This search covers 11 crystals that contain indium. The target c-axis Drude plasma energy is 9.4 eV, within 0.2 eV. Candidates are calculated one after the other with PBE in VASP. The candidates and their volume per atom, as known from earlier calculations, are as follows.

```
candidate  structure  volume per atom (Å³)
In2Ag           R-3m                23.776
InCuAuSn        P3m1                21.233
TaInO2         P-6m2                14.376
In3Au         P4/mmm                24.670
In3Sn         I4/mmm                27.714
TaInSe2        P-6m2                24.542
InCu2Sb        P-6m2                19.394
InNi2Sb        P-6m2                17.629
In2Cu      CdI2 type                21.388
InAuPd3Sn       P3m1                17.615
InNiAuSn        P3m1                20.248
```

Earlier results for crystals that contain indium show a trend. Those with a larger volume per atom mostly have a higher c-axis Drude plasma energy. This guides the choice of candidates. TaInSe2 is calculated first. The c-axis Drude plasma energy is 2.8 eV. The result is too low. Next is a crystal with a larger volume per atom: In3Sn, with 27.714 Å³. It gives 9.3 eV. This crystal is the one sought. The search ends.